# Screening crystals of space group Pm-3m for a wanted value of linear thermal expansion coefficient at 300 K

The task is to pick from 14 crystals of space group Pm-3m one whose linear thermal expansion coefficient at 300 K is 45.52 ×10⁻⁶/K, to within 0.90 ×10⁻⁶/K. I run PBEsol calculations in VASP for one candidate after another. For each candidate I already know the shear modulus from earlier calculations:

\begin{tabular}{lr}
\hline
candidate & shear modulus (GPa) \\
\hline
Sr3SbN & 41.3 \\
La4P3Te & 42.9 \\
Ba4TeSe3 & 21.2 \\
Na4I3Br & 9.8 \\
La3YSe4 & 34.2 \\
Sc3TlC & 87.6 \\
SrCa3F8 & 39.2 \\
MgZn3O4 & 82.5 \\
Ba3PbF8 & 25.1 \\
Lu3PbC & 70.0 \\
CaCd3F8 & 33.7 \\
NaAg3Cl4 & 10.9 \\
La4SbAs3 & 38.4 \\
Ba3SrF8 & 27.6 \\
\hline
\end{tabular}

In earlier results for crystals of space group Pm-3m, the linear thermal expansion coefficient at 300 K is mostly smaller when the shear modulus is higher. This tells me which candidate to try. The first candidate is Ba4TeSe3. Its linear thermal expansion coefficient at 300 K is 14.86 ×10⁻⁶/K. The result is below the target. Next I try Na4I3Br, whose shear modulus is lower (9.8 GPa), and obtain 45.81 ×10⁻⁶/K. That matches the target of 45.52 ×10⁻⁶/K within the tolerance, so I stop here.